**Finding the pressure that gives CsW2N6 (Fd-3m) the wanted mean nearest-neighbour distance**

We want to know at what pressure the mean nearest-neighbour distance of CsW2N6 (Fd-3m) comes to 2.1104 Å, give or take 0.0030 Å. To find out, we run PBE in VASP. The available settings are 0, 2.5, 5, 7.5 and 10 GPa. Nothing in between can be computed.

The first setting is 0 GPa, which gives 2.1483 Å.

It helps to remember that pressure usually brings the atoms closer together. Our value is too high, so 2.5 GPa is the next setting on the right side, and it gives 2.1329 Å.

Fitting a straight line to the last two points gives about 6.2 GPa. The closest setting we can use is 5 GPa, with a result of 2.1187 Å.

A linear estimate from the last two runs points to about 6.5 GPa. We take 7.5 GPa, the closest available setting, and get 2.1055 Å.

Here the search runs out of settings. 2.1104 Å lies between what 5 GPa and 7.5 GPa give, but both results are outside the tolerance. The nearer one comes from 7.5 GPa, with 2.1055 Å. A straight line between the two results suggests about 6.6 GPa as the setting that would reach the target.